Using SIESTA at the PBE level, we search for the pressure at which the volume per atom of NiPtSi2 (Pmc2_1) equals 13.12 Å³ within 0.05 Å³. In the present work, only the settings 0, 5, 10 and 15 GPa were accessible to calculation.

We begin at 0 GPa, which gives 13.86 Å³.

The current value is too high. As pressure lowers the volume per atom, the appropriate next setting is 5 GPa, for which the calculation returned 13.48 Å³.

From a linear estimate through the last two points, the target is expected near 9.7 GPa. We therefore run at 10 GPa, the closest available setting, and obtain 13.15 Å³.

This value lies within the tolerance, and the search therefore ends after three runs.

The runs described above are listed below in the order in which they were carried out.

| pressure (GPa) | volume per atom (Å³) |
|---|---|
| 0 | 13.86 |
| 5 | 13.48 |
| 10 | 13.15 |